## Searching crystals of space group I-42m for a given mean nearest-neighbour distance

This section searches 13 crystals of space group I-42m for a mean nearest-neighbour distance of 2.6128 Å, with a tolerance of 0.0200 Å. We compute the mean nearest-neighbour distance of one candidate after another with WC in SIESTA.

Before any calculation, we have the mean atomic mass of every candidate, as follows.

```
candidate   mean atomic mass (u)
NaLaHf2O6                  61.49
MgZn2CdO4                  41.43
Cu2HgSiTe4                108.27
Au2HgSiSe4                117.31
ZrHf2TiO8                  52.01
NaAg2SbS4                  61.09
Rb3TaO8                    47.11
KScRu2O6                   38.22
ZnAu2SnS4                  88.28
SrZr2PbO6                  57.33
RbScRu2O6                  42.86
Cs3TaO8                    58.97
Hf2TiNbO8                  52.15
```

The choice of candidates draws on earlier results for crystals of space group I-42m: within this group, a larger mean nearest-neighbour distance mostly accompanies a higher mean atomic mass. We take RbScRu2O6 first and obtain a mean nearest-neighbour distance of 2.0515 Å. Since the result falls short of the target, the next candidate has a higher mean atomic mass. We take Cu2HgSiTe4 (108.27 u) and find 2.6017 Å. The crystal therefore satisfies the condition, and the search stops here.